**Looking for the biaxial strain in the (001) plane that gives Sr2TiNbO6 (I4/m) the wanted density**

This search looks for the biaxial strain in the (001) plane that brings the density of Sr2TiNbO6 (I4/m) to 5.136 g/cm³ (tolerance 0.010 g/cm³). Calculations use PBE in SIESTA 5.4.2. The available settings are limited to 0, +1, +2 and +3 %, and the answer must be sought among these.

At 0 % the first run comes out at 5.359 g/cm³. With the value too high and knowing that stretching a crystal usually lowers its density, we step over to +1 %. That run gives 5.287 g/cm³. Drawing a straight line through the last two points puts the target near +3.1 %. So next is +3 %: 5.136 g/cm³. This falls within the tolerance of the target, and the search ends after three runs.

To keep track, the runs just described are listed here in the order they were made.

```
strain (%)  density (g/cm³)
0                     5.359
1                     5.287
3                     5.136
```